Question: which of the 14 crystals that contain gold reaches a density of 19.53 g/cm³, within 0.60 g/cm³? It is answered by calculating one candidate at a time with PBE in VASP 6.6.1.

The table gives the known mean atomic mass of the candidates:

```
candidate    structure  mean atomic mass (u)
AlAu2         fluorite                 140.3
AuOs3             Pmmm                 191.9
Au7Pt9            Fmm2                 195.9
AuBr6           P6/mmm                  96.6
LiAu         NiAs type                 102.0
Rb2AlAuBr6       Fm-3m                  87.4
TmAuB3            R-3c                  79.7
MgAu         CsCl type                 110.6
InAu2         fluorite                 169.6
HoAuCl4          F-43m                  84.0
Be3Au           I4/mmm                  56.0
Au3Sb2            R-3m                 166.9
Au3Cl       Cu3Au type                 156.6
K5Au            P6/mmm                  65.4
```

To choose the next candidate, use the trend seen earlier for crystals that contain gold: those with a higher mean atomic mass mostly have a higher density. The first candidate is Au3Cl, with a density of 13.79 g/cm³. Too low. Next is Au7Pt9, chosen for its higher mean atomic mass of 195.9 u, and it gives 19.72 g/cm³. Since this result meets the target within the tolerance, this crystal is the answer.